We look for the uniaxial strain along x that brings the energy above the undeformed crystal of ZnS (wurtzite) to 6.5 meV/atom within 0.3 meV/atom, calculating with PBEsol in the unnamed plane-wave code. We can perform runs at +0.6, +1.2, +1.8, +2.4 and +3 %, but at no other settings.

Starting at +2.4 %, the result is 4.2 meV/atom.

The present result is too low, and the energy rises as the crystal is deformed further. This points to +3 % as the next setting. There the value comes out at 6.6 meV/atom.

That is within the tolerance, and no further run is needed.